# Finding a crystal with a wanted band gap among crystals of space group Cc

We want to find, among 9 crystals of space group Cc, one with a band gap of 1.844 eV give or take 0.060 eV. Each candidate is calculated in turn using CP2K 2026.2 with LDA.

From earlier calculations, the volume per atom of every candidate is already known:

```
candidate  volume per atom (Å³)
BiSbN2O                  15.539
Al4As3P                  21.715
SiSn                     25.468
Al3BP4                   17.560
Si3Ge3N8                 11.126
Na4SnO3                  15.756
Si3Sn3N8                 12.993
SiC3                      7.202
Na4GeO3                  14.340
```

Among crystals of space group Cc, a larger volume per atom has mostly gone with a smaller band gap in earlier results, and the search uses this to choose candidates. Our first calculation is for Si3Ge3N8, with a result of 3.864 eV. We need to come down, so we try Al4As3P, whose volume per atom of 21.715 Å³ is larger. The calculation gives 1.435 eV. Below target. Going to a smaller volume per atom, we calculate Al3BP4 (17.560 Å³) and get 0.977 eV. The rule of thumb did not hold for Al3BP4, whose result moved away from the target. So volume per atom alone does not decide it. We need to go up, so we try Si3Sn3N8, whose volume per atom of 12.993 Å³ is smaller. The calculation gives 1.871 eV. Since the value is within the tolerance, this is the crystal the search was meant to find.